Search among crystals that contain indium for a given elastic constant C11

The search is for a crystal among 16 crystals that contain indium whose elastic constant C11 is 47.90 GPa within 5.00 GPa. Calculations with MACE-MPA-0 in MACE 0.3.16 are done for one candidate at a time.

From earlier calculations, mean nearest-neighbour distance is available for every candidate and is given in the table below.

| candidate | structure | mean nearest-neighbour distance (Å) |
|---|---|---|
| MgIn4CdO8 | F-43m | 2.1562 |
| La3InO | Pm-3m | 2.7418 |
| KSrIn3P4 | P-43m | 2.7943 |
| Cr4InAuSe8 | F-43m | 2.5570 |
| InAg | CsCl type | 3.0227 |
| InTlTe2 | I4/mcm | 3.0630 |
| In2AsP | P-4m2 | 2.6163 |
| InAgAsCl | R3m | 2.6130 |
| In2Ni | I4/mcm | 2.7364 |
| ScIn2Cu3O6 | P-3m1 | 1.9361 |
| LiInTe2 | P3m1 | 2.7525 |
| AlGaIn2Sb4 | P3m1 | 2.7431 |
| AlInCu2S4 | P-3m1 | 2.2297 |
| In5Au2Sb7 | R3m | 2.8038 |
| Al2GaInO6 | P-6m2 | 1.9943 |
| AlGa4In3Sb8 | P3m1 | 2.7118 |

The choice was guided by a trend seen in earlier results for crystals that contain indium: a larger mean nearest-neighbour distance mostly comes with a lower elastic constant C11.

A first calculation for AlGa4In3Sb8 yields 77.00 GPa.

As the result is above the target, KSrIn3P4 was chosen next for its larger mean nearest-neighbour distance (2.7943 Å). This gives 58.47 GPa.

From a straight line through the two most recent results, a mean nearest-neighbour distance of about 2.8414 Å is expected to meet the target. In5Au2Sb7, with 2.8038 Å, is nearest among those left and yields 68.90 GPa.

For In5Au2Sb7, the result went the wrong way despite its mean nearest-neighbour distance. Other factors besides mean nearest-neighbour distance clearly play a part, so further candidates are calculated. As the result is above the target, InAg was chosen next for its larger mean nearest-neighbour distance (3.0227 Å). This gives 44.81 GPa.

This crystal meets the tolerance and is the one that was looked for.